Here we search for one setting. What biaxial strain in the (111) plane brings the mean nearest-neighbour distance of VPt3 (Cu3Au type) to 2.7270 Å? We accept any result within 0.0020 Å. The runs use VASP 6.6.1 with PBE. The available settings are -1.5, -1, -0.5 and 0 %. No values in between can be computed here.

We begin with a run at 0 %. It returns 2.7697 Å. So far the value is too high. Since stretching a crystal usually moves its atoms apart, the search moves to -1 %. That run gives 2.7420 Å. A linear estimate from the last two runs puts the target near -1.54 %. We take the closest setting we have, -1.5 %. The result is 2.7281 Å. The result lies within the tolerance. The search is over after three runs.